Finding a crystal with a target elastic constant C12 among crystals of space group P4/mmm that contain ruthenium

The task is to find which of 14 crystals of space group P4/mmm that contain ruthenium reaches an elastic constant C12 of 213.31 GPa ±3.00 GPa. Candidates are run one by one with SevenNet-0 in SevenNet 0.13.0.

Earlier calculations give the formation energy of each candidate:

```
candidate,formation energy (eV/atom)
Al2CuIrRu2,-0.3716
V4CoRu,0.2099
Ta2Ru9W,-0.1666
TiNb3Ru4,-0.3550
NiPt2Ru,0.0529
BaRu2PbO6,-1.3485
Al2CuPtRu2,-0.4593
Ta4CoRu,0.0979
Al2CoRu,-0.6752
TaAlRu2,-0.6378
Al2RhRu,-0.9302
TaNb2Ru3,-0.2525
CoRuSi2,-0.4887
Al2CoCuRu2,-0.2859
```

Going by past results for crystals of space group P4/mmm that contain ruthenium, those with a higher formation energy mostly show a higher elastic constant C12, and the candidate is chosen accordingly. Ta2Ru9W goes first and gives an elastic constant C12 of 253.16 GPa. Above the target. A lower formation energy is tried with Al2CoRu (-0.6752 eV/atom), which gives 169.60 GPa. By a linear estimate the target needs a formation energy of about -0.4092 eV/atom. I ran Al2CuIrRu2 (-0.3716 eV/atom), the nearest remaining, and got 184.63 GPa. Fell short. Next, TaNb2Ru3, whose formation energy is higher at -0.2525 eV/atom, gives 212.11 GPa. That is the one, so no further candidates need to be checked.